**The density of LaScTa2O8 (Cm) as a function of the biaxial strain in the (001) plane**

To find out at which biaxial strain in the (001) plane the density of LaScTa2O8 (Cm) equals 6.61 g/cm³ to within 0.01 g/cm³, a series of MACE-MPA-0 calculations was run in MACE 0.3.16. Only the settings -1, 0, +1 and +2 % were available for the runs.

The first run, at 0 %, gives 6.71 g/cm³. Physics gives a clear hint here: stretching a crystal usually lowers its density. With the value too high, the next setting to try was +2 %, and it produced 6.52 g/cm³. Drawing a straight line through the last two results, the target would be reached at about +1.1 %. The closest setting available is +1 %, and it gives 6.61 g/cm³. This value is sufficiently close to the target, and so no further runs were needed.

To give a complete picture, the runs are set out below in the same order in which they were made.

| strain (%) | density (g/cm³) |
|---|---|
| 0 | 6.71 |
| 2 | 6.52 |
| 1 | 6.61 |